### Which of the crystals that contain antimony has the wanted effective hole mass

Which of 9 crystals that contain antimony has an effective hole mass of 0.251 mₑ, within 0.008 mₑ? Candidates are calculated one at a time with PBE in VASP. Structures were relaxed beforehand with PBEsol.

Minimum direct gaps for each candidate, from earlier calculations:

```
candidate           minimum direct gap (eV)
Sr4Sb2O (I4/mmm)                      1.022
Ca4BiSbO (I4mm)                       1.099
TaSbO5 (Pm)                           2.065
Al6SbAs2P3 (C2)                       1.173
Al2Ga3Sb3P2 (Imm2)                    0.385
Al4SbAs2P (Cm)                        1.022
AlIn2SbP2 (Imm2)                      0.360
Ca4SbPO (I4mm)                        1.257
Al4InSb5 (Cm)                         1.125
```

Earlier results for crystals that contain antimony show that those with a larger minimum direct gap mostly have a larger effective hole mass. This guides the choice among the candidates.

For TaSbO5, the first candidate, the calculated effective hole mass is 2.027 mₑ. The result lies above the target, so the search moves to a smaller minimum direct gap. Al2Ga3Sb3P2, at 0.385 eV, gives 0.148 mₑ. With the value too low, Al4SbAs2P comes next for its larger minimum direct gap of 1.022 eV, and it gives 0.247 mₑ. That matches the target within tolerance, and the search ends with this crystal.